At which biaxial strain in the (11-20) plane does the volume per atom of Ir (hcp) reach 14.78 Å³, within 0.04 Å³? Calculations with PET-OMat-S in UPET answer this. The data set covers 0, +1.2, +2.4 and +3.6 % and no other settings.

Run 1 is at 0 %. The result is 14.56 Å³. So far the result is too low. We know that stretching a crystal usually gives it more volume. This points to +2.4 %, which gives 15.03 Å³.

A straight line through the last two runs reaches the target at about +1.1 %. The nearest available setting is +1.2 %. It gives 14.79 Å³. The target is met within the tolerance. The search ends after three runs.